**Locating the strain along [010] under uniaxial stress that yields a desired band gap for Zr3GeO8 (Pmmm)**

We determine the strain along [010] under uniaxial stress at which Zr3GeO8 (Pmmm) attains a band gap of 1.258 eV to within 0.005 eV, using PBE in CP2K 2026.2. The structures used here were obtained from an earlier relaxation with r2SCAN. Calculations are available only at 0, +1, +2 and +3 %.

A first calculation at 0 % returns 1.291 eV. The first run used a setting at one end of the available range and gave a value above the target, so only settings on one side remain. The next run, at +1 %, gives 1.256 eV. This value falls inside the tolerance, which concludes the search. Linear interpolation places exactly 1.258 eV at roughly +0.94 %.